Adjusting biaxial strain in the (001) plane to reach a set density for Ru2TeC (Pmn2_1)

Runs with PBE in VASP are used to locate the biaxial strain in the (001) plane at which the density of Ru2TeC (Pmn2_1) equals 9.120 g/cm³, within 0.009 g/cm³. The calculations can be done at -1.6, -0.8, 0, +0.8 and +1.6 % and at no other settings.

Starting at 0 %, the result is 9.069 g/cm³. So far the value is too low. The next run uses -0.8 %, chosen because stretching a crystal usually lowers its density. It gives 9.119 g/cm³. The target was 9.120 g/cm³, and this result is within tolerance. Done.